Selecting from crystals of three elements by volume per atom

The task is to find which of 10 crystals of three elements has a volume per atom of 18.8 Å³, within 0.6 Å³. The volume per atom is calculated for one candidate at a time, with PET-OMat-S+D3(BJ) in UPET.

For every candidate, the mean atomic mass is already known. It is given in the table below.

```
candidate         mean atomic mass (u)
TaNbSb2 (Cc)                       129
CuCrO2 (C2/m)                       37
Bi2TeS2 (R-3m)                     122
Ga2CdSe4 (I-4)                      81
HfTiS6 (Pm)                         52
Zr2Al2O7 (C2/m)                     32
Hf2Se3S (Cm)                       104
V3Al3N8 (Pm)                        25
TaCu3Se4 (P-43m)                    86
AlInSe3 (R-3c)                      76
```

Among crystals of three elements, a higher mean atomic mass mostly goes with a larger volume per atom. The search uses this to pick candidates. The search starts with Bi2TeS2. The result is 28.0 Å³. The result is too high. So the search turns to a lower mean atomic mass. The choice is AlInSe3, at 76 u. Its result is 22.6 Å³. A linear estimate gives about 44 u for the mean atomic mass. Among the remaining crystals, CuCrO2 at 37 u is nearest. It gives 11.2 Å³. The straight line through the last two results points to a mean atomic mass of about 63 u. The next candidate is HfTiS6, at 52 u. Its value is 18.8 Å³. The result matches the target of 18.8 Å³ within the tolerance. The search ends with this crystal.